### Matching a target transverse speed of sound within a set of crystals that contain niobium

Among 11 crystals that contain niobium, we look for one with a transverse speed of sound of 3.911 km/s within 0.070 km/s, calculating the transverse speed of sound with MACE-MPA-0 in MACE for one candidate at a time. Each candidate comes with a known mean atomic mass, collected in the table below.

```
candidate	structure	mean atomic mass (u)
ZrNbSi2Ge2	C2	64.26
Nb3V2N5	Cm	45.06
Ba2NbAlO6	P4/mmm	49.05
TaNbAg2O6	P4/m	58.56
Ba2LaNbO6	C2/m	60.25
Ba4Hf3NbO12	Im-3m	68.48
Ta3Nb4VC5N3	Cm	66.72
Ta5Nb	P-3m1	166.28
TiNbC2	P-3m1	41.20
TaNb3C4	Pm-3m	63.46
Ti2TaNbC4	P4/mmm	52.20
```

Among crystals that contain niobium, a higher mean atomic mass mostly goes with a lower transverse speed of sound, according to earlier results. The search uses this to pick the next candidate.

Our first calculation, for TaNbAg2O6, gives a transverse speed of sound of 3.205 km/s. To bring the result up, we take a crystal with a lower mean atomic mass, namely Nb3V2N5 at 45.06 u. Its result is 4.236 km/s. From a linear estimate through the last two results, the target lies at a mean atomic mass of about 49.32 u. The closest remaining crystal, Ba2NbAlO6 (49.05 u), gives 3.895 km/s. This crystal meets the target of 3.911 km/s, and the search stops.